# Sn2Bi2O7 (Fd-3m): volume per atom controlled by share of Bi replaced by Sb

The volume per atom of Sn2Bi2O7 (Fd-3m) is to be brought to 13.61 Å³, within 0.02 Å³, by varying the share of Bi replaced by Sb. Each run is a SevenNet-0 calculation in SevenNet. The accessible settings are limited to 0, 25, 50, 75 and 100 %.

The first run, at 0 %, gives 14.07 Å³. With the first run at the edge of the range already too high, the remaining candidates all lie on one side. The next is 50 %, with 13.83 Å³. A straight line through the last two runs reaches the target at about 96 %. The nearest available setting is 100 %, which gives 13.62 Å³. This matches the target of 13.61 Å³ within the tolerance, so the search ends after three runs.